Searching crystals of space group Cmcm for a target formation energy

The aim here is to find, among 12 crystals of space group Cmcm, one with a formation energy of -1.4460 eV/atom to within 0.0700 eV/atom. Each candidate gets its own PBE calculation in SIESTA, one after the other.

From previous calculations we know the volume per atom for every candidate. Here they are:

| candidate | volume per atom (Å³) |
|---|---|
| CsYCdTe2Se | 36.148 |
| NaLiH4Cl2O2 | 12.790 |
| SrPd | 27.622 |
| WO3 | 14.420 |
| NaVZnO4 | 12.360 |
| Ag2SiO3 | 14.761 |
| TiSi2 | 14.454 |
| Ti2Pd3 | 15.704 |
| LaMg2 | 28.503 |
| LiH2ClO | 11.267 |
| K2LiSb | 36.203 |
| ZrHfAl6 | 17.319 |

In earlier results for crystals of space group Cmcm, those with a larger volume per atom have tended to show a higher formation energy, and we use that to choose the next candidate. The search opens with SrPd. Its formation energy is -0.6855 eV/atom. The result is above the target, so the next pick has a smaller volume per atom. That is ZrHfAl6, with 17.319 Å³, and it gives -0.4459 eV/atom. Contrary to the rule of thumb, ZrHfAl6 took us further from the target. Clearly the volume per atom doesn't decide everything, and the search goes on. To bring the value down to the target, we chose a crystal with a smaller volume per atom, namely LiH2ClO at 11.267 Å³. The result is -1.5088 eV/atom. That matches the target of -1.4460 eV/atom, so this crystal is our answer and the search is done.